## Strain along [110] under uniaxial stress needed for the target volume per atom of K2MnF4 (I4/mmm)

Goal: the strain along [110] under uniaxial stress at which the volume per atom of K2MnF4 (I4/mmm) reaches 16.83 Å³, within 0.01 Å³. Calculations with SevenNet-l3i5+D3(BJ) in SevenNet answer this. At present, runs can be done only at -1.5, -0.75, 0, +0.75 and +1.5 %.

The first run, at 0 %, gives 16.87 Å³. The value so far is too high. Since stretching a crystal usually gives it more volume, the next run used -1.5 %, which gave 16.78 Å³.

A straight line through the last two results meets the target at about -0.67 %, so we run at the nearest available setting, -0.75 %, and get 16.82 Å³. This is close enough to the target, and the search ends after three runs.

Each run from this report appears below in the sequence in which it was made.

```
strain (%)	volume per atom (Å³)
0	16.87
-1.5	16.78
-0.75	16.82
```